The question is which of 11 films that contain cadmium has an electron affinity within 0.04 eV of 3.89 eV. Calculations with r2SCAN in GPAW are made for one candidate after another. Earlier calculations give the band gap of every candidate. These values are collected in the table below.

```
candidate,crystal structure,film,band gap (eV)
CdGeAs2(110),I-42d,4.3 Å,1.149
CdHgS2(11-20),R3m,4.1 Å,1.924
Cd5Se4S(100),Immm,7.9 Å,0.459
Cd5HgS6(010),Cm,18.9 Å,1.478
CdTe(11-20),wurtzite,6.9 Å,2.247
Cd2HgS3(11-20),P3m1,4.1 Å,2.072
CdBiS2Br(100),C2/m,13.3 Å,1.162
CdO(001),rock salt,11.8 Å,0.194
ZnCdSe2(11-20),P3m1,8.3 Å,2.201
MgCd3O4(010),Amm2,12.9 Å,0.788
ZnCdSeS(010),Pmc2_1,21.1 Å,1.734
```

The choice of candidates rests on earlier results for films that contain cadmium. In these, the electron affinity is mostly smaller where the band gap is larger.

ZnCdSeS(010) is calculated first. The result is 4.13 eV. Since the result lies above the target, a crystal with a larger band gap is taken next: ZnCdSe2(11-20), at 2.201 eV, which gives 3.91 eV. The target was 3.89 eV, and this result lies within the tolerance. This crystal is therefore the one that was sought.